Task: find which of 12 bismuth-doped crystals has a substitution energy of 7.54 eV within 0.30 eV, calculating the substitution energy with r2SCAN in the unnamed code for one candidate at a time.

The table lists the distance to the site's neighbours of every candidate, as known from earlier calculations.

```json
[
  {"candidate": "SrCaTi2O6", "crystal structure": "I-42m", "defect": "Bi-doped, cell of 40 atoms", "mean distance to neighbours (Å)": 2.56},
  {"candidate": "NbC", "crystal structure": "rock salt", "defect": "Bi-doped, cell of 32 atoms", "mean distance to neighbours (Å)": 2.35},
  {"candidate": "Sr3SnO", "crystal structure": "Pm-3m", "defect": "Bi-doped, cell of 35 atoms", "mean distance to neighbours (Å)": 3.68},
  {"candidate": "In2S3", "crystal structure": "R-3c", "defect": "Bi-doped, cell of 40 atoms", "mean distance to neighbours (Å)": 2.78},
  {"candidate": "Ta3CN2", "crystal structure": "R32", "defect": "Bi-doped, cell of 24 atoms", "mean distance to neighbours (Å)": 2.48},
  {"candidate": "MgZnCd2Te4", "crystal structure": "Amm2", "defect": "Bi-doped, cell of 32 atoms", "mean distance to neighbours (Å)": 2.82},
  {"candidate": "SiGeSn2", "crystal structure": "P3m1", "defect": "Bi-doped, cell of 32 atoms", "mean distance to neighbours (Å)": 2.77},
  {"candidate": "ThRu2Ge2", "crystal structure": "I4/mmm", "defect": "Bi-doped, cell of 25 atoms", "mean distance to neighbours (Å)": 2.67},
  {"candidate": "SrCuO2", "crystal structure": "P4/mmm", "defect": "Bi-doped, cell of 32 atoms", "mean distance to neighbours (Å)": 2.18},
  {"candidate": "ZnSnAs2", "crystal structure": "I-42d", "defect": "Bi-doped, cell of 32 atoms", "mean distance to neighbours (Å)": 2.78},
  {"candidate": "CaWO4", "crystal structure": "I4_1/a", "defect": "Bi-doped, cell of 48 atoms", "mean distance to neighbours (Å)": 2.45},
  {"candidate": "ZrSiO4", "crystal structure": "I4_1/amd", "defect": "Bi-doped, cell of 48 atoms", "mean distance to neighbours (Å)": 2.03}
]
```

Among bismuth-doped crystals, a larger distance to the site's neighbours has mostly gone with a lower substitution energy in earlier results, and the choice follows this. The first candidate is Bi-doped Ta3CN2, with a substitution energy of 6.21 eV. Below the target, so a smaller distance to the site's neighbours is needed: Bi-doped NbC, at 2.35 Å, gives 7.44 eV. This is the crystal sought. The search took two runs.